For MoS2 (single layer), the biaxial strain in its plane that gives a minimum direct gap of 1.59 eV, within 0.02 eV, is sought with LDA calculations in CP2K. Runs can be made at 0, +1.2, +2.4 and +3.6 % and at no other settings.

Run one: +3.6 %, with 1.48 eV. The first run sat at the edge of the settings and fell short. Only one side is left to try. +1.2 % comes next and yields 1.74 eV. On a straight line through the last two points, the target lies at about +2.6 %. A run at the nearest setting, +2.4 %, gives 1.60 eV. The result lies within tolerance, and the search is complete after three runs.